For MgO (rock salt), we look for the thickness of a film with (110) faces that brings the electron affinity to 2.500 eV, to within 0.010 eV, using PBEsol calculations in Quantum ESPRESSO 7.5. The available settings are limited to 6, 8.9, 11.9 and 14.9 Å.

Run one is at 6 Å and comes out at 2.745 eV. Run one used an extreme setting, and its value was too high. That leaves settings on one side only, and 8.9 Å comes next, giving 2.608 eV. That moved in the right direction, though not far enough. Going on to 14.9 Å gives 2.501 eV. Close enough to 2.500 eV, so no further runs are needed.